## Looking among films with (010) faces for one with the wanted electron affinity

Which of these 16 films with (010) faces has an electron affinity of 1.49 eV, within 0.08 eV? To find out, I calculate the electron affinity for one candidate at a time with HSE06@PBE in GPAW 26.7.0. I should mention that the geometries were relaxed with PBEsol before these calculations were done. For reference, these are the band gaps of the candidates, known from earlier calculations:

| candidate | crystal structure | film | band gap (eV) |
|---|---|---|---|
| GaInAsP(010) | Pm | 10.2 Å | 1.6 |
| Si3GeBr(010) | – | 13 Å, H-capped, Br at the surface | 1.1 |
| Ge4SnTe3Se2(010) | Cm | 8.2 Å | 1.0 |
| AlGa4InAs2P4(010) | Cm | 5.9 Å | 0.7 |
| GaIn4AsP4(010) | Cm | 4.1 Å | 2.3 |
| PbSO3(010) | P2_1/m | 8.0 Å | 3.7 |
| MgZn2SnO4(010) | – | 11 Å, Sn at the surface | 2.9 |
| AlGa4As4P(010) | Cm | 4.0 Å | 2.4 |
| Al2GaInN4(010) | Cm | 6.4 Å | 2.8 |
| MgCd2HgSe4(010) | Cm | 4.3 Å | 2.7 |
| Ga3InN4(010) | Cm | 8.2 Å | 2.3 |
| SnS(010) | Pnma | 4.0 Å | 1.8 |
| CsInTe3(010) | P2_1/c | 6.6 Å | 2.4 |
| BaSeO3(010) | P2_1/m | 5.6 Å | 5.8 |
| Ge5Te3S2(010) | Cm | 6.0 Å | 0.9 |
| CdSbS2Br(010) | C2/m | 7.8 Å | 2.7 |

Earlier results for films with (010) faces show that those with a larger band gap mostly have a smaller electron affinity, so I used that to guide the choice.

1. I started with Ge4SnTe3Se2(010), which gave 3.83 eV.
2. That is too high, so the next candidate has a larger band gap: PbSO3(010), with 3.7 eV. It gave 3.09 eV.
3. Since the result is above the target, I moved to a larger band gap and took BaSeO3(010) (5.8 eV), which gave 1.45 eV.

That matches the target of 1.49 eV within the tolerance, so this is the crystal I was looking for. It took three runs to find it.